The goal is a density of 5.88 g/cm³ for Na4Au2SbAs (Amm2), within 0.01 g/cm³. We vary the biaxial strain in the (100) plane and calculate each setting with PET-OMAD-S in UPET. We pick the answer from -1.5, -0.75, 0, +0.75 and +1.5 %, because those are the only settings we can run.

At +0.75 %, the first calculation yields 5.94 g/cm³. The current value is too high. Physics tells us that stretching a crystal usually lowers its density. On that basis we pick +1.5 % next and get 5.88 g/cm³. With this result inside the tolerance, the search is complete.